## Searching crystals of space group F222 that contain germanium for a target Young's modulus

This section identifies which of 12 crystals of space group F222 that contain germanium has a Young's modulus of 99 GPa, within 3 GPa. We calculated candidates one by one with PET-OMat-S in UPET.

Earlier calculations provide the formation energy for all candidates. The table lists them.

```
candidate   formation energy (eV/atom)
HfSiGe                          -0.443
LaFePdGe2                       -0.632
VMoSi2Ge2                       -0.259
TiVGe4                          -0.298
TiNbGe4                         -0.391
HfTiSi2Ge2                      -0.429
NbMoSi2Ge2                      -0.320
ZrTiSi2Ge2                      -0.474
TiVSi2Ge2                       -0.369
VSiGe                           -0.284
TiWSi2Ge2                       -0.273
TiTaSi2Ge2                      -0.400
```

Earlier results for crystals of space group F222 that contain germanium show that those with a higher formation energy mostly have a higher Young's modulus. We used this to guide the choice.

The first calculation, for TiVGe4, gives 205 GPa. The value is too high. The next candidate, ZrTiSi2Ge2, has a lower formation energy of -0.474 eV/atom and gives 199 GPa. To lower the result, we chose LaFePdGe2, whose formation energy is lower (-0.632 eV/atom). This gives 101 GPa. This crystal meets the target of 99 GPa, and the search ends.